Calculations with PBE in GPAW are used to find the biaxial strain in the (001) plane at which CuSbS2 (Pnma) has a minimum direct gap of 0.87 eV, within 0.01 eV. The set of permitted settings is limited to -0.8, 0, +0.8 and +1.6 %.

The first run, at 0 %, gives 0.84 eV.

With one result too low and no direction known, the next run goes to +1.6 %. It gives 0.69 eV.

Since the last step led away from the target, the next run goes to the other side, at -0.8 %, and yields 0.91 eV.

Between -0.8 % and 0 % the result passes the target of 0.87 eV, but both values stay outside the tolerance and no further setting is available. The best result is 0.84 eV, at 0 %. A straight line through the two results reaches the target at about -0.34 %.